Screening crystals that contain lanthanum for a target formation energy

This entry records a search among 10 crystals that contain lanthanum for one with a formation energy of -2.848 eV/atom, within 0.100 eV/atom. Candidates are calculated one after another with PBE, using VASP.

Each candidate's mean nearest-neighbour distance is already known from earlier work and is given in the table below.

| candidate | structure | mean nearest-neighbour distance (Å) |
|---|---|---|
| LaSc2FeO6 | R32 | 2.021 |
| La2MgCdAg4 | P4/mmm | 3.134 |
| LaAuO2 | P6_3/mmc | 2.126 |
| NaLaZr2O6 | Pmma | 2.169 |
| SrLaInO4 | I4mm | 2.189 |
| La2In3Sn2Pb | Pmmm | 3.373 |
| LiLa2ZnIn2 | P-6m2 | 3.040 |
| Li2LaIn | Heusler | 3.087 |
| KLaSn2O6 | Pmm2 | 2.206 |
| La2Y2Bi3Sb | Pmm2 | 3.186 |

Among crystals that contain lanthanum, a larger mean nearest-neighbour distance has mostly gone with a higher formation energy in earlier results. The search uses this to pick the next candidate.

First, La2In3Sn2Pb is calculated: -0.526 eV/atom. This is too high, so a crystal with a smaller mean nearest-neighbour distance is tried next: KLaSn2O6, whose mean nearest-neighbour distance is 2.206 Å. It gives -2.112 eV/atom. The result exceeds the target, so a crystal with a smaller mean nearest-neighbour distance is needed. LaSc2FeO6, with 2.021 Å, gives -2.806 eV/atom. This crystal is therefore the one that was looked for, and no further candidates need checking.